### Search among films that contain gallium for a wanted ionisation energy

Among 12 films that contain gallium, one with an ionisation energy of 5.556 eV to within 0.050 eV was sought. Candidates were calculated one at a time with PBE in Quantum ESPRESSO.

Earlier calculations provide the band gap of each candidate, as given in the table below.

| candidate | crystal structure | film | band gap (eV) |
|---|---|---|---|
| Ga3In2P5(100) | Imm2 | 6.0 Å | 0.698 |
| AlGa2P2N(100) | Imm2 | 3.6 Å | 1.119 |
| Al2GaP3(010) | Cc | 5.8 Å | 0.463 |
| Ga2In3Sb4As(11-20) | R3m | 6.8 Å | 0.331 |
| AlGa2N3(010) | Imm2 | 9.5 Å | 1.970 |
| Ga2InP3(110) | Cmc2_1 | 3.9 Å | 2.125 |
| GaP(11-20) | – | 8 Å, P at the surface | 1.750 |
| AlGa2As3(010) | Imm2 | 6.1 Å | 0.376 |
| CaGa2P2(11-20) | P6_3/mmc | 3.9 Å | 0.676 |
| GaIn4Sb3As2(11-20) | R3m | 6.8 Å | 0.415 |
| Al2Ga2PN3(110) | Fmm2 | 11.9 Å | 0.925 |
| Ga2AsP(110) | Pmc2_1 | 10.3 Å | 1.242 |

Among films that contain gallium, a larger band gap has mostly gone with a higher ionisation energy in earlier results, and the choice of candidates follows this trend.

Calculation starts with Ga2AsP(110), which gives 5.070 eV. Since the value falls short, a candidate with a larger band gap comes next. That is GaP(11-20) (1.750 eV), which gives 5.551 eV. This crystal is therefore the one sought, and the search ends here.